The question here is which of 11 crystals that contain iridium has a density of states near the Fermi level of 0.9 states/eV per atom, within 0.1 states/eV per atom. The density of states near the Fermi level is calculated with PBEsol in VASP 6.6.1, for one candidate at a time.

As a starting point, the following table lists the mean nearest-neighbour distance for each candidate, as known from earlier calculations.

| candidate | structure | mean nearest-neighbour distance (Å) |
|---|---|---|
| AgIr3 | Cmmm | 2.712 |
| TiNi2IrSi4 | Pm | 2.380 |
| NiIr2Mo2Si4 | P3m1 | 2.389 |
| Pd2Ir2Si3Ge | Pm | 2.421 |
| Ir4SiGe3 | Pm | 2.458 |
| GdMgIr4 | F-43m | 2.769 |
| Al3NiRhIr | P4mm | 2.536 |
| Ni2IrRuSi4 | Pm | 2.344 |
| Al2CoIr | Heusler | 2.529 |
| NdIrGe3 | I4mm | 2.561 |
| IrGe | C2/m | 2.499 |

Among crystals that contain iridium, a larger mean nearest-neighbour distance has mostly gone together with a higher density of states near the Fermi level in earlier results. The search makes use of this tendency.

For the first candidate, Al2CoIr, the density of states near the Fermi level is found to be 0.4 states/eV per atom. Since the result falls short of the target, we turn to a larger mean nearest-neighbour distance and take GdMgIr4, with 2.769 Å, which gives 0.9 states/eV per atom. This is the crystal that was sought, and the search ends here.